Goal: find among 15 films with (110) faces one with a work function of 3.738 eV within 0.040 eV. Candidates are calculated one after another using PBE in GPAW. Known mean nearest-neighbour distances from earlier calculations, listed by candidate:

| candidate | crystal structure | film | mean nearest-neighbour distance (Å) |
|---|---|---|---|
| Li2AlPd(110) | F-43m | 10.8 Å | 2.57 |
| HfWTe8(110) | P422 | 9.3 Å | 2.82 |
| ScZnAlPd(110) | F-43m | 11.3 Å | 2.68 |
| TiRu(110) | CsCl type | 10.9 Å | 2.62 |
| TaAlCoRu(110) | P4mm | 6.6 Å | 2.55 |
| LuInAu2(110) | Heusler | 4.9 Å | 2.93 |
| Ta(110) | bcc | 14.1 Å | 2.82 |
| Fe3Si(110) | Fm-3m | 4.0 Å | 2.41 |
| NbP(110) | I4_1md | 4.7 Å | 2.50 |
| MnGa(110) | P4/mmm | 13.4 Å | 2.63 |
| Sn(110) | I4/mmm | 10.3 Å | 3.20 |
| In(110) | bcc | 10.8 Å | 3.23 |
| ZnNi(110) | P4/mmm | 11.5 Å | 2.49 |
| MnNi2Sn(110) | Heusler | 8.6 Å | 2.54 |
| SrCa(110) | P4/mmm | 14.4 Å | 4.01 |

Earlier results for films with (110) faces show a trend. Those with a larger mean nearest-neighbour distance mostly have a smaller work function. This guides the choice of the next candidate.

First: SrCa(110). Result: 2.666 eV. That is too low. Next comes a crystal with a smaller mean nearest-neighbour distance: Sn(110), at 3.20 Å. It gives 4.091 eV. Drawing a straight line through the last two results gives a mean nearest-neighbour distance of about 3.40 Å. In(110), at 3.23 Å, is the nearest candidate left. Its result is 3.743 eV. This is the crystal the search was for. The search ends.